This search looked for a crystal among 13 crystals that contain indium whose effective electron mass was 0.097 mₑ to within 0.007 mₑ. Each candidate was calculated separately with PBE+D4 in VASP 6.6.1. Earlier calculations had already given band gap for every candidate. These values are listed below.

| candidate | band gap (eV) |
|---|---|
| InP (zinc blende) | 0.6 |
| AlGaIn2O6 (P-6m2) | 1.8 |
| AlInAs2 (P-4m2) | 0.7 |
| AlGaIn2S6 (P-6m2) | 0.4 |
| Ga3InSe2S2 (P3m1) | 0.9 |
| Ga3InSe4 (P3m1) | 0.6 |
| GaInS2 (R3m) | 0.9 |
| Ga3InTe2Se2 (P3m1) | 0.3 |
| GaInSe3 (R3m) | 0.3 |
| NaInO2 (R-3m) | 2.0 |
| AlIn2N3 (Cmc2_1) | 0.7 |
| InAlSb2 (P-4m2) | 0.5 |
| Ga3InS4 (P3m1) | 1.3 |

In earlier results for crystals that contain indium, a larger effective electron mass was mostly found where the band gap was larger. This trend guided the search.

The search began with GaInSe3, whose effective electron mass came out as 0.086 mₑ. To bring the value up toward the target, AlGaIn2S6 was taken next for its larger band gap of 0.4 eV. The result was 0.097 mₑ. With a result within the tolerance around the target of 0.097 mₑ, this crystal was taken as the match after two runs.